Which of 9 crystals with the cubic Laves structure has a density of 1.827 g/cm³, within 0.300 g/cm³? I worked through them one at a time with PBE calculations in the unnamed code. I started from the mean atomic mass, which is known for all candidates:

| candidate | mean atomic mass (u) |
|---|---|
| Al2Co | 38 |
| Cd2Fe | 94 |
| Zn2W | 105 |
| ZrB2 | 38 |
| ZnW2 | 144 |
| BaV2 | 80 |
| Ta2Br | 147 |
| Y2Zr | 90 |
| NaBe2 | 14 |

Among crystals with the cubic Laves structure, a higher mean atomic mass has mostly gone with a higher density in earlier results. I relied on that when picking candidates. I began with Y2Zr. Its density comes out at 5.108 g/cm³. With the value too high, the next candidate is Al2Co, with a lower mean atomic mass (38 u). It yields 4.476 g/cm³. Since the value is too high, the next choice is NaBe2, whose mean atomic mass is lower at 14 u. The result is 1.672 g/cm³. That matches 1.827 g/cm³, so this is the crystal I was after, found in three runs.